# Minimum direct gap as a selection criterion for crystals of space group P3_121

Which of 9 crystals of space group P3_121 has a minimum direct gap of 5.08 eV, within 0.20 eV? The minimum direct gap is calculated with r2SCAN in GPAW, one candidate at a time. Earlier calculations have already determined the formation energy of each candidate. These values are listed here.

```json
[
  {"candidate": "SnO2", "formation energy (eV/atom)": -1.4747},
  {"candidate": "B2Se3", "formation energy (eV/atom)": -0.0424},
  {"candidate": "AlAsO4", "formation energy (eV/atom)": -2.1201},
  {"candidate": "AlNO4", "formation energy (eV/atom)": -1.0541},
  {"candidate": "AlSbO4", "formation energy (eV/atom)": -2.0732},
  {"candidate": "ZrO2", "formation energy (eV/atom)": -3.3813},
  {"candidate": "B2S3", "formation energy (eV/atom)": -0.3915},
  {"candidate": "B2O3", "formation energy (eV/atom)": -2.5356},
  {"candidate": "InPO4", "formation energy (eV/atom)": -2.0998}
]
```

For crystals of space group P3_121, earlier results suggest that a higher formation energy usually comes with a smaller minimum direct gap, so the choice follows that trend.

We start with B2S3, which gives 2.52 eV.

Since the value falls short of the target, we turn to a crystal with a lower formation energy, AlSbO4 (-2.0732 eV/atom). Its result is 3.55 eV.

The result is below the target. The next candidate should have a lower formation energy, and ZrO2 (formation energy -3.3813 eV/atom) gives 5.15 eV.

The search ends here after three runs: this crystal meets the target.